The pressure at which GaB5Sb3N3 (C2) reaches a target band gap

The aim is to find the pressure that brings the band gap of GaB5Sb3N3 (C2) to 0.331 eV within 0.020 eV. We calculate this with PBE+D3(BJ) in VASP. We compute this quantity only at 0, 1.5, 3 and 6 GPa.

At 3 GPa, the calculation yields 0.243 eV. Being too low, this result needs a second run to indicate the direction. At 6 GPa, we obtain 0.000 eV. A linear estimate from the last two runs puts the target near 1.9 GPa, so we run at 1.5 GPa, the closest available setting, and obtain 0.342 eV. The result meets the tolerance, and no further runs are needed.